### Searching crystals of three elements for a wanted volume per atom

Among 8 crystals of three elements, which one has a volume per atom close to 14.09 Å³? We accept anything within 0.70 Å³. Each run is a PBE calculation in VASP. The mean atomic mass is available for all candidates. Here are the values:

| candidate | mean atomic mass (u) |
|---|---|
| Ga5Sb3As2 (I-4m2) | 86 |
| Al4B3Sb (Pm) | 33 |
| AlSi2B4 (I4/mmm) | 18 |
| HfVO4 (F-43m) | 49 |
| LiAgN (P4/nmm) | 43 |
| InAg2F5 (P6/mmm) | 53 |
| Mo2Se2S (P-6m2) | 76 |
| SbTe2O (P6/mmm) | 98 |

Among crystals of three elements, earlier results link the two properties. A higher mean atomic mass mostly comes with a larger volume per atom. That guides the next choice.

We calculate Ga5Sb3As2 first and get 27.39 Å³.

Above target. We go to LiAgN, with its lower mean atomic mass of 43 u, and get 11.88 Å³.

Use the last two results for a linear estimate. It gives a mean atomic mass near 49 u. The best match left is HfVO4, at 49 u, which gives 10.30 Å³.

The result for HfVO4 moved away from the target. That goes against the rule of thumb. So the mean atomic mass is not all that matters. We fell short. So we pick InAg2F5, which has a higher mean atomic mass of 53 u. The result is 14.52 Å³.

This is close enough to 14.09 Å³. So this crystal is the one we wanted.